Among 13 films that contain vanadium, we search for one with a surface energy of 2.251 J/m² within 0.080 J/m², calculating each candidate separately with r2SCAN in the unnamed plane-wave code.

For each candidate, the mean nearest-neighbour distance was already available from earlier calculations:

```
candidate,crystal structure,film,mean nearest-neighbour distance (Å)
VTl2CS(11-20),P-6m2,3.5 Å,2.2903
VCrAs2(010),Pmc2_1,12.3 Å,2.3656
Ta2VC3(010),Immm,6.5 Å,2.1056
Nb2VSn(010),Ama2,11.0 Å,2.5836
Li2VO2F(110),C2/m,7.9 Å,1.9100
VNi2(100),Immm,3.7 Å,2.3501
CaVO3(100),Pnma,8.0 Å,1.9259
LuVO4(110),I4_1/amd,5.0 Å,1.7870
VPt3(111),Cu3Au type,11.3 Å,2.6762
VCoSi(110),half-Heusler,9.6 Å,2.2645
V4Pd5(001),I4/mmm,5.5 Å,2.5583
VP(11-20),NiAs type,12.4 Å,2.3359
VRh8(110),I4/mmm,11.3 Å,2.6024
```

Among films that contain vanadium, a larger mean nearest-neighbour distance has mostly come with a higher surface energy in earlier results. The search used this to decide which candidate to try. The first calculation, for CaVO3(100), gives 1.018 J/m². This is too low, so a crystal with a larger mean nearest-neighbour distance is next: VCrAs2(010), whose mean nearest-neighbour distance is 2.3656 Å. It gives 2.219 J/m². The result matches the target of 2.251 J/m² within the tolerance, so this crystal is the one sought.